Finding the strain along [100] under uniaxial stress that gives SiGeO4 (P2_1/c) a target minimum direct gap

This search asks at which strain along [100] under uniaxial stress the minimum direct gap of SiGeO4 (P2_1/c) reaches 2.48 eV, within 0.01 eV. PBEsol calculations in GPAW answer it. The calculations start from structures already relaxed with PBE. Runs exist only at the following settings: -1, -0.5, 0, +0.5 and +1 %.

The search begins at 0 %, which gives 2.53 eV.

That is too high, and one run does not show which way to go, so a second run follows at +1 %. It gives 2.48 eV. The target, 2.48 eV, is reached within the tolerance, and the search stops.